# Finding the strain along [100] under uniaxial stress that gives FeNi (P4/mmm) the density we want

At which strain along [100] under uniaxial stress does FeNi (P4/mmm) reach a density of 8.843 g/cm³, within 0.005 g/cm³? I worked this out with PBEsol calculations in Quantum ESPRESSO 7.5. Runs are possible at -0.75, 0, +0.75 and +1.5 % and at no setting in between.

I started at 0 %, which gave 8.808 g/cm³. With the current value too low, and given that stretching a crystal usually lowers its density, the sensible next step was -0.75 %. It produced 8.844 g/cm³.

Since that falls inside the tolerance, no further runs were needed. In total it took two runs. An interpolation between the runs places exactly 8.843 g/cm³ at about -0.729 %.